Target: a static permittivity of 25.1 within 0.1 for LaCuSO (P4/nmm). Variable: biaxial strain in the (110) plane. Calculations: PBE, Quantum ESPRESSO. The admissible settings are 0, +0.5, +1 and +1.5 %, and no others.

Starting at 0 %: 24.3. The starting setting was at one end of the range, and it fell short. Hence only settings on the opposite side are left, and +1 % is tried next, giving 26.0.

The last two runs, joined by a straight line, put the target near +0.47 %. Run at +0.5 %, the closest available: 25.1. That meets the target of 25.1 within the tolerance, so no further run is needed.